Runs with PBEsol in VASP are used to find the share of Zn replaced by Mg at which Zn5CdO6 (Cm) reaches a lattice parameter a of 11.990 Å. A deviation of up to 0.002 Å is accepted. The runs are limited to 0, 20, 60, 80 and 100 %.

The search begins with a run at 20 %, which gives 12.056 Å. The value is too high. With one point the direction is unclear. At 60 %, the second run gives 11.989 Å. This result meets the target. The search stops after two runs.